Selection among crystals that contain indium by minimum direct gap

We sought, among 13 crystals that contain indium, one with a minimum direct gap of 1.066 eV, within 0.200 eV. The minimum direct gap was calculated for one candidate at a time, using r2SCAN in VASP. For the geometries, we relied on an earlier relaxation with PBE. Known values of the mean atomic mass for all candidates are given in the following table.

\begin{tabular}{lrr}
\hline
candidate & structure & mean atomic mass (u) \\
\hline
AlIn3P4 & R3m & 61.9 \\
Al2Ga3In3N8 & P3m1 & 45.0 \\
Al2GaInO6 & P-3m1 & 33.5 \\
InTe & I4/mcm & 121.2 \\
Cs2RbInF6 & Fm-3m & 58.0 \\
YAl2In3N6 & Cm & 47.6 \\
InS & I4/mcm & 73.4 \\
Y2ScInN4 & R3m & 49.2 \\
AlIn2As2P & Cm & 72.9 \\
BaSrIn4Bi4 & P-3m1 & 152.0 \\
AlGaIn2Se6 & Cm & 80.0 \\
AlInP2 & R3m & 50.9 \\
Al3InO6 & R-3 & 29.2 \\
\hline
\end{tabular}

In earlier results for crystals that contain indium, those with a higher mean atomic mass were mostly found to have a smaller minimum direct gap, and the candidates were selected accordingly.

For AlIn3P4, the first candidate, the calculated minimum direct gap is 1.355 eV. With the value above the target, we turned to AlIn2As2P, whose mean atomic mass is higher at 72.9 u, giving 0.931 eV. The search among crystals stopped here, with the sought crystal identified after two runs.